Screening of crystals of space group P4/mmm that contain rhenium for maximum zone-centre phonon frequency without LO shift

The task is to identify which of 13 crystals of space group P4/mmm that contain rhenium has a maximum zone-centre phonon frequency without LO shift of 312 cm⁻¹, within 30 cm⁻¹. The maximum zone-centre phonon frequency without LO shift is calculated for one candidate at a time with PET-OMat-S in UPET.

The following table summarises the bulk modulus of the candidates, taken from earlier calculations.

```
candidate  bulk modulus (GPa)
GaCuRe2                   229
ReTcO6                    222
ReW2O9                    223
NiPt2Re                   282
GaHgRe2                    42
Zn2AuRe                   152
Re5Mo3                    302
ReW3                      302
ReWO6                     226
GaAuRe2                   227
Re2MoO9                   223
Cr3Re                     252
Re3MoO12                  225
```

Previous results for crystals of space group P4/mmm that contain rhenium suggest that a higher bulk modulus is mostly accompanied by a lower maximum zone-centre phonon frequency without LO shift. The next candidate is chosen on this basis.

Starting with ReW3, the calculation yields a maximum zone-centre phonon frequency without LO shift of 201 cm⁻¹. With the result too low, a candidate with a lower bulk modulus is selected, namely NiPt2Re at 282 GPa. It yields 183 cm⁻¹. Contrary to the rule of thumb, the result for NiPt2Re is further from the target than before. This shows that the bulk modulus is not all that matters, and the search goes on. To raise the result, the next crystal has a lower bulk modulus: Cr3Re, at 252 GPa. Its calculation gives 301 cm⁻¹. The crystal sought has thus been found after three runs.